The question here is which biaxial strain in the (001) plane brings the density of LaH2 (fluorite) to 5.127 g/cm³, within 0.004 g/cm³. We answer it with PET-MAD-S 1.6 calculations in UPET. Results can be obtained for -1.5, -1, -0.5 and 0 % and nothing in between.

The first run, at -1 %, gives 5.186 g/cm³. Physics gives a clear hint here, since stretching a crystal usually lowers its density. As the value so far is too high, the next step is -0.5 %, which yields 5.157 g/cm³. On a straight line through the last two points, the target sits at about +0.02 %. The closest setting available is 0 %, with a result of 5.125 g/cm³. That is within the tolerance, so the search ends here after three runs.

The table below lists every run described above, in the order in which they were made.

```
strain (%)  density (g/cm³)
-1                    5.186
-0.5                  5.157
0                     5.125
```